At which biaxial strain in the (111) plane would the density of CeO2 (fluorite) come to 6.975 g/cm³, within 0.004 g/cm³? We answered this with PBE+D3 runs in CP2K. Runs were possible only at 0, +0.5, +1 and +1.5 %.

The first run, at 0 %, gave 7.060 g/cm³. +1 % came next and gave 7.004 g/cm³. It was chosen because the value had been too high and stretching a crystal usually lowers its density.

A straight line through the last two runs reached the target at about +1.52 %. The nearest available setting was +1.5 %, which gave 6.976 g/cm³. This met the target of 6.975 g/cm³ within the tolerance after three runs in total.